**Locating a desired value of minimum direct gap among crystals of space group R3m**

Which of 13 crystals of space group R3m comes to a minimum direct gap of 5.16 eV, within 0.09 eV, was determined through successive r2SCAN+D3(BJ) calculations in VASP, one candidate per run.

The mean nearest-neighbour distance of each candidate is known from earlier calculations and is listed in the following table.

| candidate | mean nearest-neighbour distance (Å) |
|---|---|
| InSe | 2.644 |
| AgBiSe2 | 2.688 |
| Bi4Te3S3 | 2.955 |
| ZnHgSe2 | 2.496 |
| AlGaO3 | 1.848 |
| GaBAsP | 2.149 |
| Al3In2As5 | 2.477 |
| AlGa2InSb4 | 2.666 |
| MoS2 | 2.400 |
| NaGaSeS | 2.619 |
| CSO | 1.295 |
| WSeS | 2.450 |
| InAlSb2 | 2.702 |

In earlier results for crystals of space group R3m, the minimum direct gap mostly falls as the mean nearest-neighbour distance rises, and this relation guided which candidate came next. The search begins with WSeS, which gives 1.84 eV. As the value is below the target, CSO is chosen next for its smaller mean nearest-neighbour distance of 1.295 Å, and it gives 5.21 eV. This crystal is therefore the one that was sought, and the search ended there.